# Identification of a crystal with a specified band gap among crystals that contain aluminium

Calculations with r2SCAN in GPAW 26.7.0 were run one candidate at a time to find which of 12 crystals that contain aluminium gives a band gap of 0.84 eV within 0.07 eV. The mean nearest-neighbour distance of each candidate was already known from earlier calculations and is listed below.

| candidate | structure | mean nearest-neighbour distance (Å) |
|---|---|---|
| SrTiAl2O6 | P4/mmm | 1.9643 |
| ScAlIn2N4 | Cm | 2.0099 |
| Nb6AlSb | F4_132 | 2.6974 |
| Al3BSb2As2 | Amm2 | 2.3777 |
| AlGaCu2Te2Se2 | C2 | 2.4744 |
| AlMoGe | P3_212 | 2.6195 |
| VAlCo2 | Heusler | 2.4830 |
| Al2Ru | I4/mmm | 2.5903 |
| AlAs | Pa-3 | 2.4110 |
| Ga3AlAs4 | I-42m | 2.4580 |
| ScAlP2 | P3m1 | 2.4205 |
| ScAlO3 | cubic perovskite | 1.9589 |

Previous results for crystals that contain aluminium had shown that a larger mean nearest-neighbour distance was mostly accompanied by a smaller band gap, and the next pick was based on this. The search started with Ga3AlAs4, which gave 1.34 eV. Since the value exceeded the target, AlMoGe was chosen for its larger mean nearest-neighbour distance of 2.6195 Å. The result was 0.00 eV. A straight-line estimate through the two latest results pointed to a mean nearest-neighbour distance near 2.5183 Å. Among the candidates left, VAlCo2 (2.4830 Å) was closest. Its result was 0.00 eV. The value was below the target. AlGaCu2Te2Se2 followed, with a smaller mean nearest-neighbour distance of 2.4744 Å, and yielded 0.87 eV. The requirement was met, and no further crystals were examined.